# Screening nitrogen-doped crystals that contain oxygen for a target maximum gap near the Fermi level

Goal: find one of 12 nitrogen-doped crystals that contain oxygen with a maximum gap near the Fermi level of 0.95 eV, within 0.10 eV. Candidates are calculated one by one with PBEsol in Quantum ESPRESSO. For each candidate, the change in volume per atom is known from earlier calculations. The table shows these values.

```
candidate  crystal structure                     defect  change in volume (%)
RbLaTiO4                I4mm  N-doped, cell of 35 atoms                 0.357
Ba2SiO4                 Pnma  N-doped, cell of 28 atoms                 0.653
Ba2ZrTiO6               P4mm  N-doped, cell of 40 atoms                 0.174
MgZn2CdO4                 Pm  N-doped, cell of 32 atoms                 0.140
BaZrO3                I4/mcm  N-doped, cell of 30 atoms                 0.637
Na2Mn3O7                 P-1  N-doped, cell of 24 atoms                -0.141
ZnIn4CdO8              F-43m  N-doped, cell of 28 atoms                 0.298
NaAlH2CO5               Imma  N-doped, cell of 40 atoms                 0.696
MgZn3O4                Pm-3m  N-doped, cell of 32 atoms                 0.109
ScTaO4                 I-4m2  N-doped, cell of 30 atoms                 0.526
Sr2ZrTiO6               I4/m  N-doped, cell of 40 atoms                 0.528
Ba2TiPbO6              Fm-3m  N-doped, cell of 30 atoms                 0.702
```

For nitrogen-doped crystals that contain oxygen, earlier results link the two properties. Those with a larger change in volume per atom mostly have a larger maximum gap near the Fermi level. The next candidate is chosen on this basis.

First we calculate N-doped Ba2ZrTiO6. The maximum gap near the Fermi level is 1.79 eV. This is too high. So a crystal with a smaller change in volume per atom is next: N-doped Na2Mn3O7, with -0.141 %. It gives 0.43 eV. The result is below the target. Next is N-doped MgZn3O4, whose change in volume per atom is larger, at 0.109 %. It gives 1.00 eV. This is the one that was looked for. The search stops after three runs.